### Search among crystals that contain boron for a given formation energy

This search covers 9 crystals that contain boron. It seeks a formation energy of -0.639 eV/atom (tolerance 0.090 eV/atom) and calculates it with PW91 in VASP for one candidate at a time.

The mean atomic mass of each candidate is already known:

<table>
<tr><th>candidate</th><th>mean atomic mass (u)</th></tr>
<tr><td>NiB (Cmcm)</td><td>34.75</td></tr>
<tr><td>SrAl2B2Se7 (R32)</td><td>59.67</td></tr>
<tr><td>SrAl2B2S7 (R32)</td><td>32.30</td></tr>
<tr><td>SrSnB2O6 (R-3)</td><td>32.39</td></tr>
<tr><td>MoB2 (P6_3/mmc)</td><td>39.19</td></tr>
<tr><td>SnPbB2O6 (R-3)</td><td>44.35</td></tr>
<tr><td>AgPt3B (P6/mmm)</td><td>140.78</td></tr>
<tr><td>BaSnB2O6 (R-3)</td><td>37.37</td></tr>
<tr><td>SrAl2B2O7 (R32)</td><td>22.93</td></tr>
</table>

Earlier results for crystals that contain boron show that those with a higher mean atomic mass mostly have a higher formation energy. This guides the choice here.

Calculated first, AgPt3B has a formation energy of -0.210 eV/atom.

Too high, so next is SrAl2B2Se7, with its lower mean atomic mass (59.67 u). It comes out at -0.644 eV/atom.

With this result the search is complete: this crystal meets -0.639 eV/atom.